## Young's modulus of ScGa3In2N6 (Cm) as a function of share of Ga replaced by Al

The share of Ga replaced by Al required for ScGa3In2N6 (Cm) to have a Young's modulus of 177.62 GPa, within a tolerance of 1.00 GPa, is found through a series of PET-OMat-S calculations in UPET. Calculations are available only at the settings 0, 33.3, 66.7 and 100 %.

Starting at 100 %, the calculation returns 187.85 GPa. The value from the first run, made at the end of the available range, is too high. The search accordingly moves to the settings that remain on one side, beginning with 66.7 %, which gives 180.47 GPa. Continuing in the same direction, the next run at 33.3 % gives 175.67 GPa. Between the neighbouring settings 33.3 % and 66.7 % the result passes the target of 177.62 GPa, yet neither value is within the tolerance. The best available approximation is 33.3 %, which gives 175.67 GPa. Linear interpolation places the target at roughly 47 %.

The table below collects the runs described above in chronological order.

```
share replaced (%)  Young's modulus (GPa)
100                                187.85
66.7                               180.47
33.3                               175.67
```